## A search of crystals of three elements for a specified band gap

Among 13 crystals of three elements, one is sought whose band gap equals 1.838 eV within 0.080 eV. The candidates are calculated one after the other with r2SCAN+rVV10 in VASP 6.6.1. The following table gives the mean atomic mass of all candidates, as known beforehand.

```
candidate,mean atomic mass (u)
InBN2 (C2/m),38.4
MgBe3C8 (Immm),12.3
GaBP2 (P-6m2),35.6
Al2GaBi3 (Imm2),125.1
HfTaC2 (P4/mmm),95.9
InCuSn (half-Heusler),99.0
ReTeS (P6_3mc),115.3
GePb5O8 (P-1),88.3
Cd2SeS (P4/nmm),84.0
SrMnO3 (cubic perovskite),38.1
Al2GaP3 (P3m1),36.1
YAl3N4 (Pmmm),28.2
CdPbS2 (P-6m2),95.9
```

The choice is guided by earlier results for crystals of three elements: where the mean atomic mass is higher, the band gap mostly takes a smaller value. The first crystal calculated is InCuSn, with a result of 0.000 eV. Since the value is too low, a candidate with a lower mean atomic mass is chosen, namely YAl3N4 (28.2 u). The calculation gives 2.084 eV. The last two results, joined by a straight line, point to a mean atomic mass of about 36.6 u. The nearest candidate left is Al2GaP3 (36.1 u), which gives 1.808 eV. Al2GaP3 meets the target with 1.808 eV, after three runs in total.